At which pressure does the density of Bi2Sb2Te3Se3 (Cm) reach 7.513 g/cm³, within 0.040 g/cm³? We answer this with PBE+D3(BJ) calculations in Quantum ESPRESSO. The accessible settings are restricted to 0, 1.5, 3 and 4.5 GPa.

We begin at 0 GPa and obtain 7.154 g/cm³.
With the value too low, the next step follows from physics: pressure raises the density. Hence 3 GPa, giving 7.600 g/cm³.
The target falls between 0 GPa and 3 GPa. The intermediate setting 1.5 GPa gives 7.395 g/cm³.
Settings 1.5 GPa and 3 GPa are neighbours whose results enclose the target of 7.513 g/cm³. Neither is within tolerance, so no setting qualifies. The closest result, 7.600 g/cm³, comes from 3 GPa. A linear estimate places the target at about 2.4 GPa.